Among 8 crystals that contain calcium, we look for one with an entropy at 298 K of 32.65 J/(K·mol of atoms) ± 0.60 J/(K·mol of atoms). Candidates are calculated one by one with PET-OMAD-S in UPET 0.3.1. From earlier calculations, the candidates have the following mean nearest-neighbour distances:

```
candidate,mean nearest-neighbour distance (Å)
CaPb3Se4 (Pm-3m),3.0294
Ca2Ge (antifluorite),3.0796
Ca3Tl2Cd (P-3m1),3.2735
CaAlSiH (P3m1),2.0887
CaPt5 (P6/mmm),2.7286
CsCaF3 (cubic perovskite),2.4312
CaZn2As2 (P-3m1),2.5982
Ca2CdPd2 (Immm),2.8090
```

The choice follows a trend from earlier results for crystals that contain calcium: where the mean nearest-neighbour distance is larger, the entropy at 298 K is mostly higher as well. The first calculation, for CaPt5, gives an entropy at 298 K of 40.31 J/(K·mol of atoms). The result lies above the target. A crystal with a smaller mean nearest-neighbour distance comes next, CaZn2As2 (2.5982 Å), and gives 35.94 J/(K·mol of atoms). A straight line through the last two results puts the target at a mean nearest-neighbour distance of about 2.5000 Å. Of the remaining candidates, CsCaF3 comes nearest (2.4312 Å) and gives 34.13 J/(K·mol of atoms). To bring the value down, the next choice has a smaller mean nearest-neighbour distance: CaAlSiH, with 2.0887 Å, giving 21.05 J/(K·mol of atoms). The search ends without a match. Based on the results so far and the rule guiding the search, the wanted crystal should have a mean nearest-neighbour distance between 2.0887 Å and 2.4312 Å, but none of the untried candidates falls in that range. The closest result was that of CsCaF3, at 34.13 J/(K·mol of atoms).